We look for the strain along [110] under uniaxial stress that brings the volume per atom of Ta2Cd2O7 (Fd-3m) to 13.37 Å³, within 0.01 Å³, using MACE-MPA-0 calculations in MACE. Each candidate setting must come from this list: 0, +1, +2 and +3 %.

The search opens at 0 % with a result of 13.26 Å³.
The current value is too low. It is known that stretching a crystal usually gives it more volume, so the search shifts to +2 % and finds 13.38 Å³.
That meets the target of 13.37 Å³ within the tolerance, so no further runs are needed.